The question is which of 11 crystals with the rock-salt structure has a minimum direct gap of 5.157 eV, to within 0.100 eV. The minimum direct gap is calculated for one candidate at a time with GPAW 26.7.0 at the HSE06@PBE level. The crystal structures had previously been relaxed with PBE. The following table lists the known mean atomic mass of all candidates.

| candidate | mean atomic mass (u) |
|---|---|
| SrSe | 83.3 |
| TlBr | 142.1 |
| BaSe | 108.2 |
| GaN | 41.9 |
| MgSe | 51.6 |
| AlN | 20.5 |
| NaBr | 51.4 |
| GeTe | 100.1 |
| CsCl | 84.2 |
| CaTe | 83.8 |
| CaSe | 59.5 |

Among crystals with the rock-salt structure, a higher mean atomic mass has generally gone together with a smaller minimum direct gap in earlier results. The search makes use of this. For SrSe, the first crystal calculated, the minimum direct gap is 3.765 eV. The next candidate, NaBr, has a lower mean atomic mass, namely 51.4 u, since the last result was too low. Its value is 5.147 eV. The result agrees with the target of 5.157 eV to within the tolerance, so this crystal is the one required.